### Finding the biaxial strain in the (110) plane that gives Li2GaPt (F-43m) the wanted density

Here we search for the biaxial strain in the (110) plane at which the density of Li2GaPt (F-43m) equals 8.35 g/cm³ to within 0.03 g/cm³, using PBEsol in GPAW 26.7.0. We can only run the calculation at -3, -1.5, 0, +1.5 and +3 %.

At 0 %, the first run gives 8.50 g/cm³. With the value too high at this point, the physics helps: stretching a crystal usually lowers its density. Following that, the next setting is +1.5 %, which gave 8.35 g/cm³. That is within the tolerance, so the search stops here.